Using tblite 0.8.0 with GFN1-xTB, we search for the strain along [001] under uniaxial stress at which TaW7 (P2/m) reaches a mean nearest-neighbour distance of 2.7601 Å, within 0.0007 Å. Calculations are available only at the following settings: -2.25, -1.5, -0.75 and 0 %.

The search begins at 0 %, where the result is 2.7617 Å. The value so far is too high. Since stretching a crystal usually moves its atoms apart, the next setting should lie on the side this indicates, so we try −0.75 %. It gives 2.7582 Å. Neither −0.75 % nor 0 % reaches 2.7601 Å within the tolerance, although the target lies between their results and no setting lies between them. We therefore report 0 %, with 2.7617 Å, as the closest. Linear interpolation suggests the target would be met at about −0.34 %.